## Determination of the pressure at which Zn2TeS (P3m1) attains a target lattice parameter c

To locate the pressure giving a lattice parameter c of 6.58 Å (within 0.01 Å) for Zn2TeS (P3m1), a series of PBEsol calculations was run in VASP. The grid of settings comprised 0, 0.5, 1 and 2 GPa only.

The search began at 0 GPa, where the value was 6.65 Å. The value obtained so far was too high. Since pressure usually shortens the lattice parameters, the next run used 1 GPa, which gave 6.62 Å.

From the last two points, a linear estimate put the target at roughly 2.33 GPa. The closest setting, 2 GPa, was used next and gave 6.59 Å. This agreed with the target of 6.58 Å within the tolerance, and no more runs were needed after three runs.

The table below lists the complete set of runs, ordered as they were carried out.

```json
[
  {"pressure (GPa)": 0, "c (Å)": 6.65},
  {"pressure (GPa)": 1, "c (Å)": 6.62},
  {"pressure (GPa)": 2, "c (Å)": 6.59}
]
```